Using G0W0@PBE in ABINIT, we calculate the band gap of YAlO3 (cubic perovskite) at several settings of the pressure, looking for the one that gives 4.64 eV within 0.01 eV. Before these calculations, the crystal structures had been relaxed with a different method, PBEsol. Runs are available at 0, 5, 10, 15 and 20 GPa and at no other settings.

To begin, we try 5 GPa. The result is 4.68 eV. We are above the target, so we need a second point to see the trend. At 10 GPa we get 4.72 eV. The straight line through our last two points crosses the target near 0.0 GPa. Running at 0 GPa, the closest setting, gives 4.64 eV. This result is close enough to the target, so the search stops after three runs.

To close this part, the following table gathers all the runs in the order they were carried out.

```
pressure (GPa)  band gap (eV)
5                        4.68
10                       4.72
0                        4.64
```